For BiSbO4 (Cmmm), we vary the pressure until the volume per atom matches 14.01 Å³ to within 0.05 Å³, calculated with PBE in Quantum ESPRESSO. Runs can be carried out only at 0, 4, 8 and 12 GPa, with no intermediate settings.

The search begins at 0 GPa, with a result of 14.80 Å³.

8 GPa is chosen next because the value is too high and pressure lowers the volume per atom. This run gives 14.04 Å³. This lies within the tolerance, and the search ends after two runs.